The target is a minimum direct gap of 4.41 eV for WMo3O12 (Pm), with an accepted deviation of 0.01 eV. The required biaxial strain in the (001) plane is found from a series of PBE0 calculations in the unnamed plane-wave code. Relaxed structures from rVV10 served as input for the calculations reported here. The available settings are limited to 0, +0.5, +1 and +1.5 %, and no runs are possible at other values.

The search is started at 0 %, where 4.33 eV is found. The first run was made at the extreme setting of the range, and the value obtained there was too low. Only settings on one side remain, so +1 % is run next. It gives 4.49 eV. A straight line through the last two runs reaches the target at about +0.50 %. The nearest available setting, +0.5 %, is used next and gives 4.41 eV. The target is thereby met within the tolerance, so no further runs are made.